Pressure and the band gap of LaMgScO4 (I4mm)

This section asks one question. What pressure gives LaMgScO4 (I4mm) a band gap of 2.629 eV, within 0.005 eV? Runs with PBEsol in VASP 6.6.1 settle it. We can compute results at 0, 2, 4 and 8 GPa, and at no other setting.

At 0 GPa, the first run yields 2.726 eV. The search started from an extreme setting. That run gave a value that was too high. All remaining settings therefore lie on one side. The next choice was 2 GPa, which gave 2.703 eV. The last two runs suggest, on a straight line, about 8.4 GPa. So the next run is at 8 GPa, the nearest setting. It gives 2.628 eV. This meets the target of 2.629 eV within the tolerance. The search ends after three runs.